Among 11 crystals of two elements, we seek one whose Young's modulus is 181.74 GPa within 20.00 GPa, calculating candidates one by one with AM05 in SIESTA.

Previous calculations provide the mean nearest-neighbour distance for all of the candidates. These values are given below.

| candidate | structure | mean nearest-neighbour distance (Å) |
|---|---|---|
| SrMg | CsCl type | 3.58 |
| LiH | rock salt | 2.01 |
| TaB | rock salt | 2.28 |
| KI | rock salt | 3.57 |
| NbC | rock salt | 2.22 |
| LaS | rock salt | 2.92 |
| CdSe | wurtzite | 2.66 |
| LiAu | CsCl type | 2.65 |
| AlNi | R-3m | 2.49 |
| TaGe | rock salt | 2.60 |
| YAu | CsCl type | 3.06 |

The choice is guided by earlier results for crystals of two elements, in which the Young's modulus is mostly lower where the mean nearest-neighbour distance is larger. First in line is SrMg, with a calculated Young's modulus of 32.76 GPa. The value lies below the target, and LaS, whose mean nearest-neighbour distance of 2.92 Å is smaller, is tried next. The result is 111.74 GPa. The two most recent results, taken as lying on a straight line, indicate a mean nearest-neighbour distance of approximately 2.34 Å. TaB, with 2.28 Å, is closest to this and yields 437.01 GPa. Joining the last two results by a straight line suggests a mean nearest-neighbour distance near 2.78 Å. Among those left, CdSe (2.66 Å) is the nearest and gives 40.93 GPa. A linear estimate places the target at a mean nearest-neighbour distance of about 2.52 Å, and the remaining candidate nearest to it is AlNi, whose mean nearest-neighbour distance is 2.49 Å. Its result is 184.84 GPa. This is the crystal that was sought, and the search ends after five runs.